## The maximum zone-centre phonon frequency without LO shift of crystals that contain hafnium: a search for a given value

This search aimed to find, among 15 crystals that contain hafnium, one whose maximum zone-centre phonon frequency without LO shift came within 20.0 cm⁻¹ of 203.1 cm⁻¹. Each candidate was calculated in turn with MACE-MPA-0 using MACE 0.3.16.

For all candidates, the mean atomic mass had already been established. It is listed below.

| candidate | structure | mean atomic mass (u) |
|---|---|---|
| HfTaNbRu3 | P4mm | 125.9 |
| MgSc2HfO6 | R3 | 38.9 |
| HfTi2NbN4 | Pmm2 | 52.9 |
| Zr2Hf3CN4 | Immm | 78.6 |
| Zr3HfRu2N6 | P-3m1 | 61.5 |
| HfCoW | Fmmm | 140.4 |
| Sr2HfTiO6 | Pmm2 | 49.8 |
| HfNb4C5 | R-3m | 61.0 |
| HfMoC | P3m1 | 95.5 |
| Zr2Hf2CN3 | P-3m1 | 74.2 |
| KYHf2S6 | Amm2 | 67.7 |
| Zr2HfNb2N5 | R3m | 61.7 |
| HfNbPb2O6 | Pmm2 | 78.2 |
| HfTi2SnO8 | P2 | 43.4 |
| Hf2CoIr3Si4 | C222 | 110.5 |

Earlier results for crystals that contain hafnium showed that those with a higher mean atomic mass mostly had a lower maximum zone-centre phonon frequency without LO shift, and this guided the choice of candidates.

First, HfTi2NbN4 was calculated, with a result of 549.0 cm⁻¹.

Since the result was too high, the next candidate was chosen with a higher mean atomic mass. This was Hf2CoIr3Si4 (110.5 u), which gave 509.1 cm⁻¹.

To bring the value down, the search moved to a higher mean atomic mass: HfCoW, with 140.4 u, gave 207.4 cm⁻¹.

It was thus the crystal the search had aimed at, and no further candidates were examined.